## Finding the biaxial strain in the (0001) plane at which AlGaSbAs (R3m) reaches a target strain normal to the plane

To find the biaxial strain in the (0001) plane that gives AlGaSbAs (R3m) a strain normal to the plane of 0.7 % (within 0.1 %), I ran a series of PET-MAD-S 1.6+D3(BJ) calculations in UPET 0.3.1. Only the following settings can be run: -2, -1, +1 and +2 %.

The first run, at +1 %, gives -0.5 %. The value so far is too low. Since a crystal that is stretched in a plane usually gets thinner across it, the next setting to try is -1 %, which gives 0.5 %. The result moved toward the target but did not reach it. A run further along, at -2 %, gives 1.0 %. Between the neighbouring settings -2 % and -1 % the result passes through 0.7 %, but neither run lands within tolerance, so no setting qualifies. The nearest is -1 %, giving 0.5 %. A linear estimate between the two places the target near -1.4 %.